For PdSb (NiAs type), the thickness of a film with (10-10) faces is varied until the calculated mean nearest-neighbour distance equals 2.65 Å within 0.01 Å. All runs use LDA in VASP. Calculations are available only at the settings 3.5, 7, 10.6 and 14.1 Å.

A first calculation at 3.5 Å gives a value of 2.63 Å.

The result of the first run, made at an end of the range, is too low. Only settings on one side are left, and 10.6 Å comes next, giving 2.67 Å.

Because one of the runs at 3.5 Å and 10.6 Å is above the target and the other below it, the search continues at 7 Å, between them, where the result is 2.65 Å.

This meets the target of 2.65 Å within the tolerance, and the search concludes after three runs.